### Target volume per atom: a search among crystals that contain silver

This workflow searches 17 crystals that contain silver for a volume per atom of 17.21 Å³, accepting results within 0.50 Å³. Each candidate is calculated in turn with MACE-MPA-0 in MACE.

Below, the candidates are listed together with their mean atomic mass, which is known beforehand.

| candidate | mean atomic mass (u) |
|---|---|
| Ag5Hg4 (I4/mmm) | 149 |
| InAgMo2O8 (I-4) | 45 |
| LiAg (CsCl type) | 57 |
| In3AgAu2Sn6 (Cm) | 130 |
| Li4ZnAg2Ge (R3m) | 48 |
| Ta2AgAu (Pmmm) | 167 |
| Ni4CuAg7Sn4 (Pm) | 96 |
| HfAg5Sn2 (Pmm2) | 119 |
| LiAgSi2B2 (P-3m1) | 32 |
| TiAlCuAg (P4mm) | 62 |
| CuAgO (Cmme) | 62 |
| ZrCu2Ag (Heusler) | 82 |
| Mg6InAg (P4/mmm) | 46 |
| Ag5PdSn2 (Pmm2) | 110 |
| AgAuSb3 (C2) | 134 |
| BeAg2SnSe4 (I-4) | 82 |
| Zn2AgBO4 (I-42m) | 39 |

The search draws on a trend seen in earlier results for crystals that contain silver, where a higher mean atomic mass mostly comes with a larger volume per atom.

First, Li4ZnAg2Ge is calculated, giving 15.65 Å³.

Too low. The next choice is TiAlCuAg, whose mean atomic mass of 62 u is higher, and it yields 15.29 Å³.

The result for TiAlCuAg moved away from the target, contrary to the rule of thumb, so the mean atomic mass does not determine the outcome on its own. The search continues. Since the value is too low, ZrCu2Ag is tried next because of its higher mean atomic mass of 82 u. Its result is 16.08 Å³.

Drawing a straight line through the two most recent results points to a mean atomic mass near 111 u. We therefore try Ag5PdSn2 (110 u) and obtain 18.89 Å³.

The last two results, joined by a straight line, indicate a mean atomic mass of around 93 u. The closest candidate still available is Ni4CuAg7Sn4 (96 u). Its result is 16.90 Å³.

With this result inside the tolerance, the crystal sought has been found.